# A target ionisation energy among sheets that contain hydrogen

Among 10 sheets that contain hydrogen, one with an ionisation energy of 6.3 eV is sought, within 0.1 eV. The ionisation energy comes from PBE+D3(BJ) runs in Quantum ESPRESSO 7.5, one candidate after the other.

From earlier calculations, the band gap is known for every candidate:

| candidate | form | band gap (eV) |
|---|---|---|
| SrH4O3 | 2 layers | 4.1 |
| Mg4H2O5 | 2 layers | 2.6 |
| AlHO2 | 3 layers | 4.5 |
| Na2SnH6O6 | 2 layers | 3.7 |
| H3OF | single layer | 7.1 |
| CaH2O2 | 3 layers | 3.7 |
| MgAl2H8 | 3 layers | 4.5 |
| HC | single layer | 3.5 |
| LiPH2O2 | single layer | 5.4 |
| MgH2O2 | 3 layers | 3.3 |

Earlier results for sheets that contain hydrogen suggest that a larger band gap usually comes with a higher ionisation energy. The search uses this.

1. First: Mg4H2O5. Result: 3.6 eV.
2. Since the value is too low, MgAl2H8 is tried next for its larger band gap of 4.5 eV. It gives 7.7 eV.
3. Too high. Next comes MgH2O2, with a smaller band gap of 3.3 eV. Result: 4.5 eV.
4. A linear estimate from the last two results gives a band gap of about 4.0 eV. The closest remaining candidate is SrH4O3, with 4.1 eV. It gives 6.3 eV.

This crystal meets the target of 6.3 eV, and the search ends after four runs.